This search targets a density of 7.273 g/cm³, within 0.020 g/cm³, for ZrHfTa2Se8 (P2/m). The variable is the biaxial strain in the (001) plane, and r2SCAN+D3(BJ) calculations in VASP supply each value. We restrict the runs to 0, +1.5, +3 and +4.5 %, and no intermediate settings are computed.

We begin at 0 % and obtain 7.447 g/cm³. The search now has a value that is too high. Because stretching a crystal usually lowers its density, it turns to +3 %, and this run produces 7.117 g/cm³. The linear estimate from the last two runs points to about +1.6 %. We run the nearest available setting, +1.5 %, and obtain 7.277 g/cm³. The value now falls within the tolerance, which ends the search after three runs.